### Crystals of space group P-6m2 that contain nickel: which one has the wanted volume per atom

The question is which of 12 crystals of space group P-6m2 that contain nickel has a volume per atom of 11.858 Å³, within 0.200 Å³. The volume per atom is calculated with r2SCAN in VASP 6.6.1, one candidate at a time.

For every candidate, the mean atomic mass is already available. The list follows.

```
candidate  mean atomic mass (u)
Ni2BiAs                     100
Ni3Ag3Sn2                    92
InNi4Bi                      93
Co6NiIr                      76
InNi3Bi                     100
Al3Ni                        35
Fe9Ni                        56
Ni4SiGe                      56
LaZnNi4                      73
Co6NiPt                      76
NiCu2Sn                      76
InNi2Ag3                     93
```

Candidates are chosen with one trend in mind. In earlier results for crystals of space group P-6m2 that contain nickel, those with a higher mean atomic mass mostly show a larger volume per atom.

The first candidate is InNi2Ag3. Its volume per atom comes out as 15.783 Å³.

The value exceeds the target. The search moves to a lower mean atomic mass. Fe9Ni has 56 u and gives 11.881 Å³.

This crystal meets the target. No further candidates were checked.